# Selection of crystals of space group Pmm2 by shear modulus

Among 12 crystals of space group Pmm2, a crystal with a shear modulus of 42 GPa within 2 GPa is sought. The shear modulus is obtained for one candidate after another from PBEsol calculations in SIESTA. For each candidate, the formation energy is already known from previous calculations and is listed below.

| candidate | formation energy (eV/atom) |
|---|---|
| LaCoSeO2 | -1.871 |
| AlBSbAs | 0.162 |
| NiAg5Sn2 | 0.018 |
| GaInSbAs | -0.149 |
| BaZr2PbO6 | -3.051 |
| WMoN2 | -0.657 |
| AlGaSbP | -0.233 |
| Al4As3P | -0.485 |
| AlGa2InSb4 | -0.102 |
| Zn2Cd2GeSnO8 | -1.474 |
| InCuSeS | -0.446 |
| GaInBiAs | -0.049 |

Within crystals of space group Pmm2, earlier results show a lower shear modulus for most of those with a higher formation energy. This serves as a guide in choosing among the candidates.

1. The first candidate is AlGa2InSb4, whose shear modulus comes out as 27 GPa.
2. To raise the result, the next crystal has a lower formation energy: Al4As3P, at -0.485 eV/atom. Its calculation gives 41 GPa.

This is the crystal that was sought, and the search ends.